This entry records a search among 14 crystals of three elements for one with a minimum direct gap of 2.8 eV, to within 0.2 eV. Candidates are calculated one after another using LAK in VASP. All calculations start from geometries relaxed with r2SCAN. For all candidates, the mean atomic mass is available in advance. The values are as follows.

| candidate | structure | mean atomic mass (u) |
|---|---|---|
| Si3GeO8 | C2 | 23.74 |
| Al4GaSb5 | Imm2 | 78.65 |
| MgCd2O3 | P3m1 | 49.52 |
| IrSnSe | P2_1/c | 129.97 |
| K2GeBr6 | P2_1/c | 70.03 |
| ZnSnP2 | I-42d | 61.51 |
| ScBiO4 | I-4 | 52.99 |
| CuAgI2 | I4/mcm | 106.30 |
| V2WO8 | Cmm2 | 37.61 |
| Al3B4N7 | R3m | 15.87 |
| AlBiO3 | cubic perovskite | 56.79 |
| HfSiO4 | P-6m2 | 45.10 |
| B4PN3 | Cm | 14.53 |
| SnSiO4 | P-6m2 | 35.13 |

Among crystals of three elements, a higher mean atomic mass has in earlier results mostly gone with a smaller minimum direct gap, and the selection is made accordingly.

First, ZnSnP2 was calculated, giving 1.8 eV. As the value is too low, the search moved to a lower mean atomic mass, choosing HfSiO4 (45.10 u). The calculation gave 4.8 eV. A linear estimate from the last two results placed the target at a mean atomic mass of about 56.04 u. The nearest candidate left was AlBiO3 (56.79 u), which gave 2.7 eV. This identifies the crystal in question, and no further candidates were examined.